At which pressure does the density of Cd2AsCl (R-3m) come to 6.31 g/cm³, within 0.03 g/cm³? This is determined with PBE in VASP 6.6.1. No settings other than 0, 2, 4 and 6 GPa were considered in the runs.

Starting at 0 GPa, a value of 5.65 g/cm³ is obtained. So far the value is too low. 4 GPa is tried next, since pressure raises the density. It gives 6.12 g/cm³. A straight line through the last two runs reaches the target at about 5.6 GPa. The nearest available setting, 6 GPa, gives 6.31 g/cm³. This result lies within the tolerance, so no further runs are made.